Finding a crystal with a target minimum direct gap among crystals that contain magnesium

We screen 9 crystals that contain magnesium for a minimum direct gap of 0.78 eV, allowing 0.10 eV, with sequential LDA calculations in SIESTA 5.4.2. Earlier calculations provide the volume per atom of each candidate, listed in the following table.

| candidate | volume per atom (Å³) |
|---|---|
| MgZr4ZnO10 (Amm2) | 13.157 |
| MgAgHBr2 (Pmmm) | 18.964 |
| MgCdGe2O6 (R3) | 10.399 |
| Mg2CdHg2Te5 (I-4m2) | 33.630 |
| NaLiMg2F6 (Amm2) | 9.953 |
| Mg4SiGeO8 (P3m1) | 10.487 |
| Mg2Zn3TeS4 (R3m) | 21.582 |
| MgSn3O4 (P4mm) | 16.619 |
| MgCdSe2 (P-3m1) | 21.134 |

The choice of candidates follows a trend seen in earlier results for crystals that contain magnesium. In these, a larger volume per atom usually comes with a smaller minimum direct gap. The first candidate is MgZr4ZnO10, whose minimum direct gap comes out at 4.34 eV. Since the result is too high, the next candidate has a larger volume per atom. Mg2Zn3TeS4 (21.582 Å³) gives 0.20 eV. A straight line through the last two results puts the target at a volume per atom of about 20.402 Å³. Of the remaining candidates, MgCdSe2 comes closest (21.134 Å³) and gives 0.78 eV. This crystal is therefore the one we look for, and the search ends.